This section looks among 16 crystals that contain oxygen for one whose band gap lies within 0.100 eV of 0.784 eV. Each candidate was calculated in turn with rSCAN in GPAW 26.7.0. For each candidate, the formation energy was already available from earlier calculations. These values are as follows.

```json
[
  {"candidate": "TiSeO (half-Heusler)", "formation energy (eV/atom)": -1.224},
  {"candidate": "AlGaCu2O4 (P-3m1)", "formation energy (eV/atom)": -1.885},
  {"candidate": "LuTaO4 (P-4m2)", "formation energy (eV/atom)": -3.339},
  {"candidate": "TiO2 (P6_222)", "formation energy (eV/atom)": -3.176},
  {"candidate": "ScAlCu2O4 (P-3m1)", "formation energy (eV/atom)": -2.363},
  {"candidate": "GaInCu2O4 (P-3m1)", "formation energy (eV/atom)": -1.367},
  {"candidate": "TaAlO4 (P-4m2)", "formation energy (eV/atom)": -2.988},
  {"candidate": "HfSnO4 (Cmmm)", "formation energy (eV/atom)": -2.839},
  {"candidate": "Sc6Ga2O (Fm-3m)", "formation energy (eV/atom)": -1.061},
  {"candidate": "BaTiO3 (cubic perovskite)", "formation energy (eV/atom)": -3.369},
  {"candidate": "Ca2ScTaO6 (Fm-3m)", "formation energy (eV/atom)": -3.368},
  {"candidate": "Li7AgO4 (P-43m)", "formation energy (eV/atom)": -1.606},
  {"candidate": "BaZrAl2O6 (I-42m)", "formation energy (eV/atom)": -3.160},
  {"candidate": "ZnO (rock salt)", "formation energy (eV/atom)": -1.523},
  {"candidate": "HfO2 (fluorite)", "formation energy (eV/atom)": -3.751},
  {"candidate": "YGaO3 (P6_3/mmc)", "formation energy (eV/atom)": -2.993}
]
```

For crystals that contain oxygen, earlier results indicate that the band gap is mostly smaller where the formation energy is higher. I chose the candidates accordingly.

1. I began with BaTiO3, which gave 2.132 eV.
2. This is too high, so I turned to a crystal with a higher formation energy: HfSnO4, whose formation energy is -2.839 eV/atom. It gave 3.098 eV.
3. Against expectation, HfSnO4 moved the value away from the target, and the formation energy is therefore not the whole story. To bring the value down, I chose TiSeO, whose formation energy is higher at -1.224 eV/atom. Its result was 0.282 eV.
4. I estimated the required formation energy at about -1.512 eV/atom with a straight line through the last two points. ZnO, at -1.523 eV/atom, was the closest match left and gave 1.588 eV.
5. A straight line through the last two results put the target at a formation energy of about -1.339 eV/atom. Of the remaining candidates, GaInCu2O4 came nearest (-1.367 eV/atom) and gave 0.795 eV.

Its value matches the target of 0.784 eV within the tolerance, so this is the crystal I was looking for.